For Sr3SbN (Pm-3m) I look for the biaxial strain in the (111) plane at which the phonon-limited hole mobility at 300 K in the strained plane comes to 118.20 cm²/(V s), within 2.00 cm²/(V s), using PBEsol calculations in Quantum ESPRESSO. The mobility also draws on other calculations: HSE06 bands from VASP, and GGA electron–phonon couplings from Quantum ESPRESSO. Runs are possible at 0, +0.8, +1.6 and +2.4 %, and at no other settings.

Starting at 0 %, I find 147.96 cm²/(V s). My first run used a setting at one end of the range, and the value came out too high. That leaves settings on one side only, so I try +0.8 % next, which gives 133.20 cm²/(V s).

Drawing a straight line through the last two results, I expect the target near +1.61 %. I take the closest available setting, +1.6 %, and get 123.18 cm²/(V s). I have not gone far enough yet, although the direction is right. At +2.4 % I get 115.18 cm²/(V s). The target 118.20 cm²/(V s) lies between the results for +1.6 % and +2.4 %, which are neighbouring settings, but neither is close enough. The nearer of the two is +2.4 %, with 115.18 cm²/(V s). A straight line between them would reach the target at about +2.10 %.